Which of 9 crystals that contain silicon has an effective hole mass of 1.484 mₑ, within 0.070 mₑ? We calculate the effective hole mass for one candidate at a time with MS2 in GPAW 26.7.0. The crystal structures were relaxed with PBEsol before these calculations.

Earlier calculations provide the minimum direct gap for all candidates, as listed here.

```
candidate              minimum direct gap (eV)
Si6Ge5Sn (P3m1)                            0.6
Si2N2O (Cmc2_1)                            5.4
HfSi2SnO8 (I-4m2)                          3.4
SnSiO4 (P-4m2)                             2.1
TiNiSi (half-Heusler)                      1.4
Si3SnC4 (P-43m)                            2.0
ZrSiC2 (P6_3mc)                            1.1
SiSn3C4 (P-43m)                            1.8
HfNiSi (half-Heusler)                      1.2
```

The search relies on a rule for crystals that contain silicon. From earlier results, those with a larger minimum direct gap mostly show a larger effective hole mass. Candidate 1 is Si6Ge5Sn, with a result of 0.206 mₑ. Below the target, so we move to a larger minimum direct gap. HfSi2SnO8 has 3.4 eV and gives 2.278 mₑ. By a straight line through the last two points, the target lies at a minimum direct gap near 2.3 eV. We pick SnSiO4, with 2.1 eV. It gives 1.523 mₑ. This crystal is the match. The search took three runs.